**Selection of a crystal with a required formation energy from crystals of space group I4/mmm**

From a set of 16 crystals of space group I4/mmm, a crystal with a formation energy of -1.2547 eV/atom (tolerance 0.1000 eV/atom) is sought. The calculations are carried out with MACE-MPA-0 in MACE, for one candidate at a time. The mean nearest-neighbour distance of each candidate is known from earlier calculations and is listed below.

| candidate | mean nearest-neighbour distance (Å) |
|---|---|
| Zr3Hf2Se10 | 2.84 |
| YPd2Ge2 | 2.63 |
| TiMn4Al8 | 2.55 |
| Na5Sr2As3 | 3.11 |
| HoIr2Sn2 | 2.76 |
| Cd5Se4O | 2.59 |
| Ni2PdSi6 | 2.38 |
| ZrCo2Sn2 | 2.61 |
| NiSi2 | 2.39 |
| Li2Ta2CdO7 | 2.05 |
| CsO2 | 1.88 |
| Zr2WC3 | 2.24 |
| Ca3Ru2O7 | 2.08 |
| HfTi2O6 | 2.12 |
| Zr3RuN4 | 2.23 |
| TiNb2N3 | 2.12 |

Earlier results for crystals of space group I4/mmm show that those with a larger mean nearest-neighbour distance mostly have a higher formation energy. This trend guides the choice of the next candidate.

ZrCo2Sn2 is taken as the starting candidate, and its formation energy is found to be -0.0288 eV/atom. That is too high, so the next candidate has a smaller mean nearest-neighbour distance: HfTi2O6, at 2.12 Å. It gives -3.1569 eV/atom. A linear estimate from the two most recent results places the target near a mean nearest-neighbour distance of 2.42 Å. The closest remaining candidate is NiSi2 (2.39 Å), which yields -0.0123 eV/atom. Linear estimation from the two latest results points to a mean nearest-neighbour distance near 2.28 Å. The remaining candidate closest to this is Zr2WC3 (2.24 Å), for which the result is -0.5369 eV/atom. Too high, so Zr3RuN4 is tried next, with a smaller mean nearest-neighbour distance of 2.23 Å. Its result is -1.2324 eV/atom. The deviation from the target is within the tolerance, which identifies this crystal as the one sought.